At which biaxial strain in the (001) plane does the strain normal to the plane of CaSn3Se2S2 (P4/mmm) reach 0.506 %, within 0.050 %? We answer this with r2SCAN calculations in the unnamed plane-wave code. Our setup supports runs at -2, -1, +1 and +2 % only.

A first run at +2 % returns −0.519 %. Because a crystal that is stretched in a plane usually gets thinner across it, a result that is too low points to −1 % as the next setting. That run gives 0.263 %. The last two runs, joined by a straight line, point to roughly −1.9 %. At −2 %, the nearest available setting, the result is 0.533 %. The target of 0.506 % is met within the tolerance, so no further run is needed.